### Adjusting the thickness of a film with (010) faces to give Al2AsN (Cm) a chosen ionisation energy

Here I looked for the thickness of a film with (010) faces that gives Al2AsN (Cm) an ionisation energy of 5.77 eV, allowing a deviation of 0.06 eV. All runs used r2SCAN in VASP. One thing to be aware of is that the setting cannot be varied freely. Runs are possible at 3.6, 5.4, 7.1 and 8.9 Å and at no other values.

A first run at 8.9 Å gives 4.58 eV. Starting at an extreme setting has a useful consequence here: the value was too low, so every remaining candidate lies on the same side. The next run used 5.4 Å and returned 4.89 eV. This is closer, but still short of the target. So I went on to 3.6 Å, which gives 5.78 eV. That is close enough to 5.77 eV, so no further runs were needed.

Below are all the runs described above, listed in the order I made them.

```
thickness (Å)  ionisation energy (eV)
8.9                              4.58
5.4                              4.89
3.6                              5.78
```